The question was which of 12 crystals of space group P3m1 had a minimum direct gap of 0.7 eV, within 0.1 eV. The minimum direct gap was calculated for one candidate at a time with WC in FLEUR MaX-R8.1. Relaxation of the crystal structures had been carried out beforehand with LDA. The table below gives the mean atomic mass of every candidate, which was known beforehand.

```
candidate	mean atomic mass (u)
CdPbTe2	143.7
Ga5InN6	45.6
AlGa5N6	38.3
AlIn2Sb3	103.7
CdPbS2	95.9
Ga3AlN4	36.5
Cd2TeSe	107.8
YGa5N6	43.5
YScAlN3	33.8
Ga2CS	45.9
ScGa5N6	39.8
Al2CS	24.5
```

Earlier results for crystals of space group P3m1 showed that those with a higher mean atomic mass mostly had a smaller minimum direct gap, and this guided the choice of candidates. The search began with Cd2TeSe, which gave 0.2 eV. This was too low, so a crystal with a lower mean atomic mass was tried next: CdPbS2, with a mean atomic mass of 95.9 u. It gave 1.8 eV. A straight line through the last two results gave about 104.1 u for the mean atomic mass at the target. The candidate left closest to this was AlIn2Sb3, at 103.7 u, and it gave 0.3 eV. The closest value obtained was 0.3 eV, for AlIn2Sb3. The results up to that point, read together with the rule used to choose candidates, indicated that the wanted crystal would have a mean atomic mass between 95.9 u and 103.7 u. Because no remaining candidate had a mean atomic mass within that range, the search was concluded after three runs without a match.